Adjustment of shear strain between [100] and [001] to reach a set median optical transition energy for BaTiO3 (P4mm)

For BaTiO3 (P4mm), the shear strain between [100] and [001] giving a median optical transition energy of 6.452 eV, to within 0.010 eV, was sought through a series of calculations with AK13 in VASP 6.6.1. The crystal structures had been relaxed beforehand with r2SCAN. The available settings were limited to 0, +1.8, +3.6 and +5.4 %, and no runs were made at other values.

The run at +1.8 % came first and gave 6.423 eV.

The value lay below the target. Since a single run gave no direction, a second was made at +5.4 %, giving 6.503 eV.

The straight line through the two most recent results crossed the target near +3.1 %. At +3.6 %, the nearest available setting, the result was 6.459 eV.

This was within the tolerance, and the search ended.